The question was which of 10 crystals of space group I-4m2 has a band gap of 5.2 eV, within 0.2 eV. The band gap was calculated with r2SCAN+D3(BJ) in the unnamed plane-wave code, for one candidate at a time. From earlier calculations, the following values of formation energy are available for the candidates:

```
candidate  formation energy (eV/atom)
ZnCd2Se2S                      -0.793
Zr2SiGeO8                      -3.132
Cd3TeS2                        -0.711
YSc2InN4                       -1.587
Th2SiGeO8                      -3.347
Hg3TeS2                        -0.210
MgHg4S5                        -0.552
Hf2SiGeO8                      -3.158
Cd5S4O                         -0.888
Zn3TeS2                        -0.809
```

Earlier results for crystals of space group I-4m2 show that those with a higher formation energy mostly have a smaller band gap, and this was used to guide the choice of candidates.

The first calculation was done for Cd3TeS2 and gave a band gap of 1.0 eV.

To bring the result up, Zr2SiGeO8 was taken next, as its formation energy of -3.132 eV/atom is lower. It gave 5.3 eV.

The tolerance is met, so this is the crystal that was being looked for.